Which thickness of a film with (10-10) faces brings the band gap of MgTe (wurtzite) to 3.120 eV? We accept results within 0.009 eV. Each run is done with VASP at the r2SCAN+D4 level. The list of possible settings is fixed: 4, 7.9, 11.9 and 15.8 Å. Runs at other settings are not possible.

Starting point: 11.9 Å. This gives 3.100 eV. The value is below the target. To find the direction, a second run is made at 7.9 Å. The result is 3.122 eV. That is close enough to 3.120 eV. We stop after two runs.